Density of HfPtTe2Se2 (P2/m) as a function of pressure

The question is what pressure brings the density of HfPtTe2Se2 (P2/m) to 9.1 g/cm³, give or take 0.1 g/cm³. It is settled by r2SCAN+D3(BJ) calculations in the unnamed plane-wave code. The choice is restricted to 0, 1, 2 and 4 GPa.

The search begins at 0 GPa, which gives 8.1 g/cm³. The value so far is too low. Since pressure raises the density, the next setting is 1 GPa, on the side this points to. It gives 8.4 g/cm³. On a linear estimate the target lies at about 3.3 GPa. The nearest setting that can be used is 4 GPa. It gives 9.1 g/cm³. This is close enough, and the search ends.